The aim is to find, among 12 crystals of two elements, one with a transverse speed of sound of 1.502 km/s to within 0.090 km/s. Each candidate is calculated in turn with PET-OMAD-S in UPET. For each candidate, the volume per atom is known from earlier calculations and is shown below.

| candidate | structure | volume per atom (Å³) |
|---|---|---|
| Sn3N4 | I-43d | 14.7 |
| CaF2 | fluorite | 13.3 |
| GaRe3 | Pm-3n | 14.4 |
| TiRh3 | Cu3Au type | 13.7 |
| Ru3Si2 | P-3m1 | 13.7 |
| PtSn2 | fluorite | 22.4 |
| Si3Sn7 | Imm2 | 23.9 |
| InAs | wurtzite | 28.3 |
| GeS | R3m | 19.5 |
| Al5Cu6 | C2/c | 14.2 |
| Nb3W2 | Fmmm | 16.8 |
| Ag2Bi | R-3m | 21.5 |

In earlier results for crystals of two elements, the volume per atom and the transverse speed of sound mostly moved in opposite directions, with a larger volume per atom matching a lower transverse speed of sound. This informs which candidate comes next.

The first candidate is PtSn2, and its transverse speed of sound comes out as 1.156 km/s.

To raise the value, the next candidate has a smaller volume per atom. This is Ag2Bi at 21.5 Å³, giving 1.331 km/s.

Since the value is below the target, we turn to GeS, with a smaller volume per atom of 19.5 Å³. It returns 2.653 km/s.

The search ends without a match. From the results so far and the rule that guided the search, the wanted crystal should have a volume per atom between 19.5 Å³ and 21.5 Å³, but none of the untried candidates lies in that range. The closest result was that of Ag2Bi, at 1.331 km/s.